This entry searches 11 crystals that contain sulfur for one with a refractive index of 2.121, within 0.020. Each candidate is calculated in turn with r2SCAN in the unnamed plane-wave code. The band gap of each candidate comes from earlier calculations and is collected in the following table.

\begin{tabular}{lrr}
\hline
candidate & structure & band gap (eV) \\
\hline
Cs4Au6S5 & P31m & 2.562 \\
LiMg2InS4 & I-42m & 3.286 \\
Ba2HfS4 & I4/mmm & 1.178 \\
GaAg2BSeS3 & P1 & 1.915 \\
TeSO6 & R-3 & 1.964 \\
Cu2B2SeS3 & C2 & 1.805 \\
LiYS2 & I-42d & 3.323 \\
KSbS2 & C2/c & 1.824 \\
Zn3Be2SeS4 & R3m & 2.689 \\
MgCu2SiSe3S & Cm & 1.462 \\
SnSeS & I2\_12\_12\_1 & 1.999 \\
\hline
\end{tabular}

The choice here is guided by earlier results for crystals that contain sulfur, where a larger band gap has mostly come with a lower refractive index.

The first crystal calculated is LiYS2. Its refractive index is 2.006. Since the result is below the target, a crystal with a smaller band gap comes next. LiMg2InS4, at 3.286 eV, gives 2.039. That is below the target. Next comes Zn3Be2SeS4, with a smaller band gap of 2.689 eV, and it gives 2.329. Here the search comes to an end. Going by the rule that guided it and the results in hand, the crystal being sought would have a band gap between 2.689 eV and 3.286 eV. None of the candidates still untried falls there. For reference, the closest result was 2.039, obtained for LiMg2InS4.